Question: at which share of P replaced by Mo does the lattice parameter c of CuPN2 (I-42d) reach 7.6829 Å, within 0.0200 Å? Answered with HSE06 calculations in the unnamed plane-wave code. Only the settings 0, 6.25, 10 and 25 % are open for runs.

Initial setting 10 % gives 7.8488 Å. Above target. To find the direction, a second run at 25 %: 8.1191 Å. On a straight line through the last two runs, the target falls at about 0.8 %. The run at 0 %, closest to that, gives 7.6380 Å. Bracketed by 0 % and 10 %. Next run at 6.25 %, between them, gives 7.7629 Å. Result of the search: no suitable setting. The neighbouring settings 0 % and 6.25 % give results on either side of 7.6829 Å, both outside the tolerance. 0 % comes closest, with 7.6380 Å. On a straight line between the two results, 7.6829 Å is reached at about 2.2 %.